# BP (zinc blende): setting the band gap by strain along [111] under uniaxial stress

For BP (zinc blende), the question is which strain along [111] under uniaxial stress gives a band gap of 0.92 eV, to within 0.02 eV. It is answered with PBE calculations in Elk. Before the calculations, the structures were relaxed using PBEsol. The choice of setting is confined to -3, -2, -1 and 0 %.

First run: 1.22 eV at 0 %. The search began at one end of the range, where the value came out too high. Moving to the only side left, -2 % gives 1.03 eV. A straight line through the last two runs reaches the target at about -3.2 %. The nearest available setting is -3 %, which gives 0.91 eV. This is within the tolerance, so the search ends.

Table of runs, in order of execution:

<table>
<tr><th>strain (%)</th><th>band gap (eV)</th></tr>
<tr><td>0</td><td>1.22</td></tr>
<tr><td>-2</td><td>1.03</td></tr>
<tr><td>-3</td><td>0.91</td></tr>
</table>